**The volume per atom of FePd3 (Pmmm) and the share of Pd replaced by Pt needed to hit the target**

My goal was a volume per atom of 14.691 Å³ for FePd3 (Pmmm), within 0.010 Å³, by adjusting the share of Pd replaced by Pt. I did the calculations in VASP 6.6.1 at the PBE level. I can't choose the setting freely. The runs can be done at 0, 33.3, 50, 83.3 and 100 % and at no other values.

My first run, at 33.3 %, gave 14.714 Å³. Since the value was too high and one run says nothing about the direction, I checked 83.3 % too and found 14.843 Å³.

The last step went the wrong way, so I tried 0 % on the other side. It gave 14.666 Å³. I ended without a setting that works. 0 % and 33.3 % are adjacent settings whose results bracket 14.691 Å³, yet both miss the tolerance. 33.3 % comes closest at 14.714 Å³, and interpolating linearly puts the target near 17 %.

Here is the full list of runs, in the order I ran them.

\begin{tabular}{lr}
\hline
share replaced (\%) & volume per atom (Å³) \\
\hline
33.3 & 14.714 \\
83.3 & 14.843 \\
0 & 14.666 \\
\hline
\end{tabular}